Using PBEsol in Quantum ESPRESSO, runs on SiO2 (rutile) are made at several values of biaxial strain in the (001) plane until the lattice thermal conductivity at 300 K comes to 93.01 W/(m K), within 2.00 W/(m K). It should be recorded that runs were possible at -2, -1, 0, +1 and +2 % and at no other settings.

Starting at 0 %, the calculation yielded 78.58 W/(m K). The value falls short of the target, and one run alone does not indicate the direction. A second run at −1 % gave 91.76 W/(m K). This result falls within the accepted tolerance around the target of 93.01 W/(m K). No further setting was tested.